## Screening chlorine-doped crystals for a target substitution energy

The task is to find, among 12 chlorine-doped crystals, one whose substitution energy is 0.51 eV, within 0.05 eV. I calculate candidates one by one with PET-MAD-S 1.6 in UPET 0.3.1.

The distance to the site's neighbours of each candidate is known from earlier calculations and appears in the table below.

| candidate | crystal structure | defect | mean distance to neighbours (Å) |
|---|---|---|---|
| Y2C2IBr | – | Cl-doped, sheet, cell of 24 atoms | 2.816 |
| Ti4TeSe3S4 | – | Cl-doped, sheet, cell of 36 atoms | 2.606 |
| Mo6SnS8 | R-3 | Cl-doped, cell of 30 atoms | 2.481 |
| ReMoTe2S2 | Imm2 | Cl-doped, cell of 24 atoms | 2.407 |
| Cu3Se2S | Cmcm | Cl-doped, cell of 36 atoms | 2.497 |
| PdTe | NiAs type | Cl-doped, cell of 32 atoms | 2.911 |
| Nb2WCN2 | P3m1 | Cl-doped, cell of 24 atoms | 2.375 |
| ZnSe | Imm2 | Cl-doped, −0.75% biaxial strain in the (110) plane, cell of 32 atoms | 2.575 |
| NbW2S6 | – | Cl-doped, sheet, cell of 45 atoms | 2.515 |
| InSb3Te6 | – | Cl-doped, sheet, cell of 20 atoms | 2.934 |
| Zr3HfSe8 | – | Cl-doped, sheet, cell of 36 atoms | 2.844 |
| ZnCdSeS | P3m1 | Cl-doped, cell of 36 atoms | 2.768 |

I let earlier results for chlorine-doped crystals guide the choice. In those, the substitution energy is mostly lower where the distance to the site's neighbours is larger. The first candidate is Cl-doped Zr3HfSe8, with a substitution energy of -0.74 eV. Since the result lies below the target, I pick Cl-doped Ti4TeSe3S4, whose distance to the site's neighbours is smaller at 2.606 Å. It gives -1.18 eV. Cl-doped Ti4TeSe3S4 goes the wrong way, contrary to the rule of thumb. The distance to the site's neighbours alone does not decide the result. Since the result lies below the target, I pick Cl-doped Nb2WCN2, whose distance to the site's neighbours is smaller at 2.375 Å. It gives 3.79 eV. A straight line through the last two results puts the target at a distance to the site's neighbours of about 2.527 Å. Of the crystals left, Cl-doped NbW2S6 comes nearest (2.515 Å), and it gives -0.10 eV. Going by a straight line through the last two results, the target lies near a distance to the site's neighbours of 2.493 Å. The closest remaining candidate is Cl-doped Cu3Se2S, at 2.497 Å, which gives 0.02 eV. That is too low, so I take a crystal with a smaller distance to the site's neighbours next: Cl-doped ReMoTe2S2, whose distance to the site's neighbours is 2.407 Å. It gives 0.49 eV. It falls within the tolerance, so this crystal is the one, found after six runs.